The biaxial strain in the (001) plane that gives SrTiO3 (cubic perovskite) a chosen in-plane stress

Task: find the biaxial strain in the (001) plane at which the in-plane stress of SrTiO3 (cubic perovskite) reaches 3.6 GPa, within 0.5 GPa. Calculations with rigid-ion Morse in LAMMPS answer this. At -2, -1, +1 and +2 % a run is possible, and at no other setting.

The first run, at +2 %, gives 4.7 GPa. The value so far is too high. Since more stretching needs more tensile stress, the next setting is +1 %. It gives 2.4 GPa. Between +1 % and +2 %, two neighbouring settings, the result passes 3.6 GPa. Neither is close enough. +2 % is nearest, with 4.7 GPa. By a straight line, the target would be reached at about +1.5 %.